### Finding the strain along [1-100] under uniaxial stress that gives SiC (P3m1) the wanted uniaxial stress

At which strain along [1-100] under uniaxial stress does the uniaxial stress of SiC (P3m1) reach -3.7 GPa, within 0.8 GPa? We answer this with r2SCAN calculations in VASP. Only -1.6, -0.8, +0.8 and +1.6 % are available as settings for the runs.

Our first run uses +1.6 % and returns 7.8 GPa. So far the result is too high. We know that more stretching needs more tensile stress, so the next run uses -0.8 % and gives -4.0 GPa. That is within the tolerance, so no further runs are needed.